The aim is to find which of 10 crystals that contain silicon has a band gap of 0.5 eV, within 0.1 eV. The band gap is calculated for one candidate at a time with WC in Elk. The crystal structures were relaxed with PBE before these calculations.

Each candidate's mean atomic mass is known beforehand and is given in the table below.

<table>
<tr><th>candidate</th><th>mean atomic mass (u)</th></tr>
<tr><td>TiNbW2Si4 (Pmm2)</td><td>78</td></tr>
<tr><td>Co3PtSi4 (R3)</td><td>61</td></tr>
<tr><td>SiGe (zinc blende)</td><td>50</td></tr>
<tr><td>SiGe (wurtzite)</td><td>50</td></tr>
<tr><td>Si7Pb (I-42m)</td><td>50</td></tr>
<tr><td>Li2CdSiS4 (I-4)</td><td>35</td></tr>
<tr><td>SiO2 (P4_2/mnm)</td><td>20</td></tr>
<tr><td>TiSiO4 (Cmmm)</td><td>23</td></tr>
<tr><td>TiSi2 (Fddd)</td><td>35</td></tr>
<tr><td>RuSi2 (fluorite)</td><td>52</td></tr>
</table>

The candidates are crystals that contain silicon. For such crystals that contain silicon, earlier results link a higher mean atomic mass with a smaller band gap in most cases. The choice relies on this link.

1. The search starts with Co3PtSi4, which gives 0.0 eV.
2. Below target. Next is RuSi2, chosen for its lower mean atomic mass (52 u), with the result 0.0 eV.
3. To bring the value up, SiGe (zinc blende) is calculated next, with a lower mean atomic mass of 50 u. It yields 0.5 eV.

The result matches the target of 0.5 eV within the tolerance, so this crystal is the one sought.